For MgPb2SeS2 (P-3m1), we need the biaxial strain in the (0001) plane at which its density comes to 6.784 g/cm³ within 0.010 g/cm³. We find it with PBEsol runs in GPAW. Any run has to use one of 0, +1, +2 and +3 %.

Starting at +2 %, the calculation yields 6.654 g/cm³.

So far the result is too low. Given that stretching a crystal usually lowers its density, +1 % is the natural next step, and it gives 6.719 g/cm³.

The linear estimate from the last two runs is about 0.0 %. At 0 %, the nearest setting available, the result is 6.788 g/cm³.

Since this falls within the tolerance, no further run is needed.